We search 10 crystals with the rock-salt structure for one with a lattice parameter a of 5.06 Å. A deviation of up to 0.06 Å is accepted. Each candidate is calculated in turn with r2SCAN in the unnamed plane-wave code.

The following table gives one known value per candidate, the mean atomic mass.

| candidate | mean atomic mass (u) |
|---|---|
| MgSe | 51.64 |
| CaO | 28.04 |
| FeGe | 64.24 |
| CdO | 64.20 |
| SrO | 51.81 |
| EuO | 83.98 |
| PbS | 119.63 |
| LaTe | 133.25 |
| MgO | 20.15 |
| LaAs | 106.92 |

Earlier results for crystals with the rock-salt structure help here. In them, mean atomic mass and lattice parameter a mostly increase together. The choice of candidate follows from this. The search begins with CdO, which gives 4.71 Å. This is below the target. A higher mean atomic mass should help. EuO has a mean atomic mass of 83.98 u, and its result is 5.05 Å. The result lies within the tolerance. So this is the crystal sought.